We look for the strain along [100] under uniaxial stress that brings the maximum zone-centre phonon frequency without LO shift of SrCuTeF (P4/nmm) to 271.0 cm⁻¹, allowing a tolerance of 0.3 cm⁻¹. The calculations use r2SCAN in the unnamed code. Since calculations could be done at -2.4, -1.2, 0, +1.2 and +2.4 % only, the question must be answered among these values.

We begin at -1.2 % and obtain 278.2 cm⁻¹. We are above the target, but one result is not enough to fix the direction. A run at 0 % gives 271.0 cm⁻¹. This lies within the tolerance, so 271.0 cm⁻¹ counts as reached after two runs in total.